# Effective electron mass across crystals that contain aluminium and choice of a crystal with the wanted value

The aim is to identify, among 13 crystals that contain aluminium, one with an effective electron mass of 0.338 mₑ (within 0.020 mₑ), calculating candidates one after another with PW91 in GPAW 26.7.0. From earlier calculations, the band gap is already known for every candidate. These values are collected below.

```
candidate           band gap (eV)
Al2AsP (R3m)                 1.43
Y2AlGaO6 (R-3)               4.59
AlIn2P3 (I-4m2)              1.13
Al2Ga4As5P (Cm)              0.73
Al4Sb2AsP (Pm)               0.75
SrTiAl2O6 (R32)              1.87
Al4As3P (Amm2)               1.35
ScAlGaN3 (P3m1)              1.40
AlIn2N3 (I-4m2)              0.44
YScAlN3 (P3m1)               0.41
Lu2ScAlO6 (P4/mmm)           2.75
La2ScAlO6 (P4/mmm)           3.04
Y2ScAlO6 (P4/mmm)            2.45
```

In earlier results for crystals that contain aluminium, a larger band gap usually came with a larger effective electron mass. Candidates were selected with this in mind.

To begin, ScAlGaN3 is taken, giving an effective electron mass of 0.476 mₑ.

Too high. A crystal with a smaller band gap is chosen, Al4Sb2AsP (0.75 eV), and gives 0.338 mₑ.

This matches 0.338 mₑ within the tolerance, and the search ends with this crystal.